Searching among crystals that contain caesium for a given volume per atom

This section searches 12 crystals that contain caesium for a volume per atom of 39.188 Å³, with a tolerance of 0.800 Å³. The volume per atom is calculated for each candidate in turn, with PBEsol in GPAW.

Below, each candidate is listed with its mean atomic mass, which is known beforehand.

```
candidate      structure  mean atomic mass (u)
Cs2NaLaBr2Cl4     I4/mmm                    73
Cs2NaBiF6         P4/mmm                    61
CsLiS           P6_3/mmc                    57
CsSrI3                Cm                   120
CsN2              I4/mmm                    54
CsRbScTlCl6        F-43m                    68
Cs2NbF6            P-3m1                    53
Cs2InAgI6          Fm-3m                   125
CsSrCl3             Cmcm                    65
CsRbCu2S4           C2/m                    59
CsRbPdBr3Cl3          C2                    75
CsSrBr3             Pnma                    92
```

The choice is guided by a trend seen in earlier results for crystals that contain caesium: those with a higher mean atomic mass mostly show a larger volume per atom.

The search starts with CsRbPdBr3Cl3, whose volume per atom comes out as 29.738 Å³.

Too low, so CsSrBr3 is tried next, with a higher mean atomic mass of 92 u. Its result is 39.585 Å³.

This is the crystal the search was looking for, found after two runs.